How thickness of a film with (110) faces controls the band gap of CdTe (zinc blende)

We look for the thickness of a film with (110) faces that gives CdTe (zinc blende) a band gap of 1.331 eV, to within 0.010 eV. Each run is a PBE calculation in PySCF. Before these calculations, the crystal structures had been relaxed with another method, PBEsol. Only a limited set of settings is available. It consists of 7, 9.3, 11.6 and 13.9 Å.

At 9.3 Å, the first run gives 1.563 eV.

Above target. To learn which way to move, a second run is made at 13.9 Å. It gives 1.334 eV. This is within the tolerance. The search ends.